Among 13 crystals that contain calcium, the task is to find one with a volume per atom of 25.19 Å³, within 0.70 Å³. Candidates were run with PET-MAD-S 1.6+D3(BJ) in UPET, one by one. The mean atomic mass of every candidate is already known and is listed below.

```
candidate         mean atomic mass (u)
SrCaScVO6 (I-4)                  31.96
Ca4CBr4 (I4/mmm)                 54.66
Ca3Se2S (P-6m2)                  51.71
Ba3CaBr8 (Pm-3m)                 90.94
Ca4CI4 (I4/mmm)                  75.55
Ca2SeS (P4/mmm)                  47.80
CaLiAlF6 (P312)                  20.89
CaCdF4 (Pmmn)                    38.08
Ca2ScVO6 (I4/m)                  27.20
Ca2SnPbF8 (P4mm)                 46.50
CaF2 (P4/mmm)                    26.02
CaZnSeS (P3m1)                   54.12
CaBr2 (fluorite)                 66.63
```

Within crystals that contain calcium, the mean atomic mass and the volume per atom have mostly risen together in earlier results: a higher mean atomic mass, a larger volume per atom. That helps decide where to look.

1. Starting with CaZnSeS, the calculated volume per atom is 26.19 Å³.
2. Above the target, so the search turns to a lower mean atomic mass. For Ca3Se2S, with a mean atomic mass of 51.71 u, the result is 24.86 Å³.

So this is the crystal we were after, and no further candidates need checking.